At which pressure does the density of LaCo5 (P6/mmm) come to 9.16 g/cm³, to within 0.03 g/cm³? This is answered here by PBEsol calculations using the unnamed plane-wave code. Runs are limited to the following settings: 0, 3, 6, 9 and 12 GPa.

The initial run is carried out at 6 GPa and gives 9.02 g/cm³. The current value being too low, the next setting is taken on the side indicated by the fact that pressure raises the density. At 9 GPa, 9.17 g/cm³ is found. The tolerance is met, and no further runs are needed. In all, two runs were made. Interpolating between the runs, a value of exactly 9.16 g/cm³ is expected at about 8.80 GPa.